At which thickness of a hydrogen-capped film with (110) faces does the minimum direct gap of GeSn (zinc blende) reach 1.296 eV, within 0.070 eV? We answer this with r2SCAN calculations in the unnamed code. Before these calculations, the structures were relaxed with PBE. We can only run the calculations at 4.4, 6.6, 8.8 and 11 Å.

First setting: 4.4 Å. Result: 1.967 eV. The value from the first run, made at the extreme setting, is too high. With only one direction left, we take 8.8 Å next. The result is 0.831 eV. The target lies between the results at 4.4 Å and 8.8 Å, so we run at 6.6 Å, which lies between them. It gives 1.249 eV. The result matches the target within the tolerance, so we stop here.

The table below lists all runs described above, in the order in which they were made.

```
thickness (Å)  minimum direct gap (eV)
4.4                              1.967
8.8                              0.831
6.6                              1.249
```